We seek the pressure at which Mo4Te5Se3 (Pm) has a lattice parameter c of 12.84 Å, to within 0.05 Å. The lattice parameter c is calculated with rev-vdW-DF2 using VASP. Consider only 0, 2, 4 and 8 GPa, since runs at any other setting are not possible here.

Start with 2 GPa. The result is 13.12 Å.

With the value too high, the next setting is chosen on the side indicated by the fact that pressure usually shortens the lattice parameters. This is 8 GPa, and the result is 12.53 Å.

A linear estimate based on the last two runs gives about 4.8 GPa. At 4 GPa, the nearest available setting, the result is 12.87 Å.

The tolerance is satisfied, and the search is complete.

The runs described above are listed below in the order in which they were made.

```json
[
  {"pressure (GPa)": 2, "c (Å)": 13.12},
  {"pressure (GPa)": 8, "c (Å)": 12.53},
  {"pressure (GPa)": 4, "c (Å)": 12.87}
]
```